# Finding the biaxial strain in the (001) plane that gives K2SnBr6 (P2_1/c) a chosen volume per atom

Runs with r2SCAN in VASP 6.6.1 are used to find the biaxial strain in the (001) plane that brings the volume per atom of K2SnBr6 (P2_1/c) to 33.62 Å³, within 0.02 Å³. Calculations are available only at -1.5, -1, -0.5 and 0 %.

A first run at -1 % yields 33.33 Å³. The value so far is too low. Since stretching a crystal usually gives it more volume, the next setting is -0.5 %, which gives 33.48 Å³. A straight line through the last two runs reaches the target at about -0.03 %. The nearest available setting, 0 %, gives 33.63 Å³. This is within the tolerance, so the search ends after three runs.